### Target mean nearest-neighbour distance of Na2BrF (Pmmn): search over biaxial strain in the (100) plane

The biaxial strain in the (100) plane at which the mean nearest-neighbour distance of Na2BrF (Pmmn) comes to 2.508 Å, within 0.001 Å, is sought. Calculations were performed with CHGNet 0.3.0 in the chgnet package. No settings other than -2.4, -1.6, -0.8 and 0 % were considered in the calculations.

The search is started at 0 %, where 2.517 Å is obtained. The next run used -1.6 %, which gave 2.508 Å. This setting was chosen on the side indicated by physics, since stretching a crystal usually moves its atoms apart and the preceding value was too high. This value lies within the tolerance, so the search was concluded after two runs.